GaAlAs2 (Cm): the thickness of a film with (010) faces that gives a chosen ionisation energy

The ionisation energy of GaAlAs2 (Cm) is to be brought to 5.454 eV, within 0.020 eV, by choosing the thickness of a film with (010) faces. The calculations use GPAW 26.7.0 with PBEsol. Calculations can be done at 4, 6, 8 and 10.1 Å and at no other setting.

The search begins at 10.1 Å, with a result of 5.159 eV. A value that is too low at the outermost setting leaves a single direction open. The search therefore continues with 8 Å and obtains 5.202 eV.

Moving in the same direction, since the last step did not go far enough, the next run at 6 Å yields 5.213 eV. Since the last step fell short, the next run goes further, to 4 Å, and gives 5.464 eV. With this value the target of 5.454 eV is met, and no further run is needed.